Strain along [010] under uniaxial stress required for a given mean nearest-neighbour distance in Ti2IrRuO8 (Cmm2)

Target: mean nearest-neighbour distance of Ti2IrRuO8 (Cmm2) equal to 1.944 Å, within 0.001 Å. The strain along [010] under uniaxial stress needed is found from PBE calculations in VASP 6.6.1. Calculations can be carried out at -3, -2, -1 and 0 % and at no other settings.

The search begins at 0 %, which gives 1.953 Å.

Because stretching a crystal usually moves its atoms apart, and the value obtained so far is too high, the search was moved to −2 %. This run gave 1.944 Å.

This meets the target of 1.944 Å within the tolerance. No further runs were made.